This section follows a search for the pressure that brings the mean nearest-neighbour distance of CuAsBr4 (C2/m) to 2.6466 Å, with a tolerance of 0.0005 Å, based on PBE+D3 runs in CP2K 2026.2. Runs are available at 0, 0.5, 1 and 1.5 GPa and at no other settings, which means the setting in question can only be one of these.

A first calculation at 0 GPa yields 2.6524 Å.

It is known that pressure usually brings the atoms closer together. With the current value too high, this pointed the search toward 1 GPa, and the run there gave 2.6464 Å. With 2.6464 Å at 1 GPa, the target of 2.6466 Å is met, after two runs in total.